### Screening crystals that contain titanium by Debye temperature

Which of these 15 crystals that contain titanium has a Debye temperature of 507.5 K, within 20.0 K? We find out by running PET-OMAD-S in UPET on one candidate at a time.

Earlier calculations tell us the mean nearest-neighbour distance of all the candidates. Let us write them down.

| candidate | mean nearest-neighbour distance (Å) |
|---|---|
| TiTaSiC3 (C222) | 1.96 |
| ZrTiTa2N4 (Pmm2) | 2.17 |
| TiNbMo2 (Cmmm) | 2.69 |
| TiMo3C4 (C2/m) | 2.14 |
| TiV2Si6 (C222) | 2.48 |
| TiPdSi (Pnma) | 2.47 |
| TiO2 (I4_1/amd) | 1.93 |
| HfTiSi4N8 (Pm) | 1.77 |
| TiMoN2 (P-3m1) | 2.12 |
| TiTa2N (P4/nmm) | 2.21 |
| HfTiTaN3 (P3m1) | 2.17 |
| Ti2SiGe (C2/m) | 2.60 |
| HfTi2NbSi4 (Pmmm) | 2.60 |
| TiTa3C4 (P4/mmm) | 2.17 |
| ZrHfTi2Si8 (Cm) | 2.52 |

If we look at earlier results for crystals that contain titanium, a larger mean nearest-neighbour distance mostly comes with a lower Debye temperature. We choose the next candidate with that in mind. The first candidate is TiMo3C4, which gives 674.0 K. Too high. We move to a larger mean nearest-neighbour distance and take TiPdSi, whose mean nearest-neighbour distance is 2.47 Å. It gives 472.1 K. That lands too low. We choose TiTa2N, which has a smaller mean nearest-neighbour distance of 2.21 Å, and get 323.4 K. For TiTa2N, the value drifts away from the target, which tells us mean nearest-neighbour distance is not the only thing that counts. We carry on with the search. Since we're below the target, we try HfTiTaN3, with its smaller mean nearest-neighbour distance of 2.17 Å. It gives 513.0 K. That is the one we want, so we stop the search after four runs.